# Picking a crystal with a set elastic constant C33 from crystals of space group P3m1 that contain phosphorus

To find a crystal among 11 crystals of space group P3m1 that contain phosphorus with an elastic constant C33 of 100.7 GPa (within 5.0 GPa), I calculated candidates one at a time using PET-OMAD-S in UPET.

Based on earlier calculations, the candidates have the following volume per atom:

| candidate | volume per atom (Å³) |
|---|---|
| Al3BAs2P2 | 19.4 |
| In2BP3 | 20.5 |
| In2AuP3 | 23.6 |
| Al3Ga5As5P3 | 21.8 |
| AlB2AsP2 | 15.0 |
| Al6Sb2AsP3 | 23.5 |
| Ga2AsP | 21.4 |
| BaSrHgP2 | 28.0 |
| Mg2BeAsP | 17.6 |
| Al3Ga3Sb5P | 27.4 |
| AlGaIn4P6 | 23.7 |

Among crystals of space group P3m1 that contain phosphorus, a larger volume per atom mostly goes with a lower elastic constant C33, at least in earlier results. That is a useful guide here.

A first run on BaSrHgP2 yields 49.1 GPa. That is too low, so a crystal with a smaller volume per atom comes next: AlGaIn4P6, whose volume per atom is 23.7 Å³. It gives 140.9 GPa. To bring the value down, Al3Ga3Sb5P is next, as its volume per atom is larger (27.4 Å³). The result is 102.3 GPa. It falls within the tolerance, so the crystal has been found.